**Matching a target minimum direct gap across crystals that contain magnesium**

This page follows a search among 14 crystals that contain magnesium for a minimum direct gap of 5.0 eV, within 0.1 eV. Each candidate gets its own LAK calculation in VASP 6.6.1.

The following table gives the mean nearest-neighbour distance of the candidates, taken from earlier calculations.

```
candidate	mean nearest-neighbour distance (Å)
MgTe (zinc blende)	2.8228
La2MgO4 (I4/mmm)	2.1499
MgBrF (P6_3/mmc)	2.1284
K2MgH4 (I4/mmm)	2.2240
MgZr2O5 (Cmcm)	2.0323
MgCdS2 (R-3m)	2.6650
MgCdTe2 (P-4m2)	2.8442
MgSnN2 (R3m)	2.0554
KMgSb (P4/nmm)	3.1739
MgGe2TeO6 (Fm-3m)	2.0896
Mg2Si (antifluorite)	2.7342
Mg2Ge (antifluorite)	2.7659
Mg2PN3 (Cmc2_1)	1.7795
Mg2P2O7 (C2/m)	1.6200
```

The choice of candidates follows earlier results for crystals that contain magnesium, in which those with a larger mean nearest-neighbour distance mostly show a smaller minimum direct gap. For MgSnN2, the first candidate, we get 0.2 eV. This is too low, so we move to a crystal with a smaller mean nearest-neighbour distance: Mg2P2O7, with 1.6200 Å. It gives 6.7 eV. A straight line through the last two results puts the target at a mean nearest-neighbour distance of about 1.7339 Å. Of the crystals left, Mg2PN3 comes nearest, with 1.7795 Å. It gives 5.4 eV. Since the value is too high, we try MgZr2O5, which has a larger mean nearest-neighbour distance (2.0323 Å). It gives 5.1 eV. So this crystal is the one we look for, found after four runs.